Target: volume per atom of 11.77 Å³ for MgZn2O3 (Cm), within 0.01 Å³. Setting to vary: biaxial strain in the (001) plane. Calculations with rigid-ion Morse in LAMMPS. Settings are limited to -1.6, -0.8, 0, +0.8 and +1.6 %. Other values cannot be run.

Run 1, at +0.8 %, gives 11.81 Å³.
-0.8 % is next, because stretching a crystal usually gives it more volume and the value so far is too high. It gives 11.71 Å³.
From a straight line through the last two results: about +0.16 %. Nearest setting, 0 %, gives 11.77 Å³.
Result at 0 % is 11.77 Å³. That meets 11.77 Å³. Stopping here.